Sought is the one among 14 crystals of three elements whose Debye temperature equals 422.6 K within 20.0 K. Each candidate is calculated in turn with PBE using the unnamed plane-wave code. Listed below is the volume per atom for each candidate, as found in earlier calculations.

| candidate | volume per atom (Å³) |
|---|---|
| AlGa6N7 (C2/m) | 9.541 |
| Cd2SnSe3 (P-3m1) | 24.939 |
| LaZnPt2 (P4/mmm) | 19.636 |
| Zr3Ge3N8 (R-3m) | 12.206 |
| MgZn4S5 (R3m) | 20.741 |
| Ta5W2C7 (R-3m) | 11.001 |
| TiPtSi2 (Pmc2_1) | 14.974 |
| TiCo2Mo (Heusler) | 13.492 |
| Sc2CN (P4/mmm) | 12.133 |
| GaInAs2 (P-4m2) | 26.573 |
| V3InN4 (Pm-3m) | 10.088 |
| MnFe6Co (P4/mmm) | 11.369 |
| InBO3 (R-3c) | 10.876 |
| ScInO3 (R-3c) | 12.682 |

For crystals of three elements, earlier results point to a trend: a larger volume per atom mostly comes with a lower Debye temperature. The choice of candidates follows it.

The first candidate is V3InN4, with a Debye temperature of 633.7 K. With the value above the target, TiPtSi2 is tried next for its larger volume per atom of 14.974 Å³. The result is 291.0 K. Linear estimate from the last two results: a volume per atom of about 13.098 Å³. Nearest among those left is TiCo2Mo with 13.492 Å³. Its result is 411.8 K. The target of 422.6 K is met within the tolerance by this crystal, and no further candidates are needed.